# Share of Ag replaced by Cu as a control on the lattice parameter b of CdAg2I4 (I-42m)

I now ask what share of Ag replaced by Cu brings the lattice parameter b of CdAg2I4 (I-42m) to 8.78 Å, allowing a tolerance of 0.02 Å. To find out, I carried out a series of GFN1-xTB calculations in tblite 0.8.0. Calculations are available only at the following settings: 0, 25, 50, 75 and 100 %.

At 100 %, the starting point, the result is 8.55 Å. I began at one end of the range of settings, and the result there was too low. All remaining candidates lie on the opposite side, so the second run uses 75 %. It gives 8.64 Å. A linear estimate from the last two results places the target near 36 %. I therefore ran at 25 %, the closest setting available, which gives 8.88 Å. The straight line through the previous two results meets the target near 46 %. I chose 50 % as the closest setting and obtained 8.78 Å. With this result inside the tolerance, no further runs are needed. The search took four runs.